Matching a wanted band gap within crystals that contain scandium

Among 11 crystals that contain scandium, one with a band gap of 1.565 eV, within 0.100 eV, is sought. Calculations use PBE in GPAW, for one candidate at a time. The volume per atom of each candidate is known from earlier calculations. The values are listed below.

| candidate | structure | volume per atom (Å³) |
|---|---|---|
| ScPb2BiO6 | Imm2 | 15.1 |
| Sc2GeTe4 | Cccm | 29.3 |
| Sc3TlN | Pm-3m | 17.8 |
| ScAl2Sb3 | P-6m2 | 24.4 |
| ScAlN2 | R3m | 12.6 |
| Sc2Al | P6_3/mmc | 21.3 |
| ScAl2BSb4 | P3m1 | 28.2 |
| ScBiO3 | R3c | 14.1 |
| Y3ScAl6In2N12 | P31m | 13.7 |
| Na3ScI6 | Fm-3m | 42.5 |
| KBa6Sc | P-6m2 | 56.1 |

The choice follows a trend seen in earlier results for crystals that contain scandium. Those with a larger volume per atom mostly have a smaller band gap.

For KBa6Sc, the first candidate, the band gap is 0.000 eV.

This is too low. So a crystal with a smaller volume per atom is next: Sc2GeTe4, with a volume per atom of 29.3 Å³. It gives 0.312 eV.

This lies below the target. We therefore try ScPb2BiO6, whose volume per atom is smaller, at 15.1 Å³. Its result is 1.529 eV.

This is the crystal that was looked for. The search took three runs.